We ask at which thickness of a film with (110) faces the minimum direct gap of AlP (zinc blende) reaches 1.600 eV within 0.010 eV, and answer this with PBEsol calculations in VASP. We compute this quantity only at 3.9, 7.7, 11.6 and 15.5 Å.

The search begins at 7.7 Å, which yields 1.728 eV. This lies above the target, and one point cannot show how the value changes, so a second run follows at 3.9 Å. It gives 2.349 eV. Going to the other side, to 15.5 Å, gives 1.583 eV, as the previous step moved the wrong way. We place the next run at 11.6 Å, between 7.7 Å and 15.5 Å, whose results bracket the target, and obtain 1.607 eV. This result lies within the tolerance, and the search ends.

The complete set of runs, in the order we ran them, is as follows.

| thickness (Å) | minimum direct gap (eV) |
|---|---|
| 7.7 | 1.728 |
| 3.9 | 2.349 |
| 15.5 | 1.583 |
| 11.6 | 1.607 |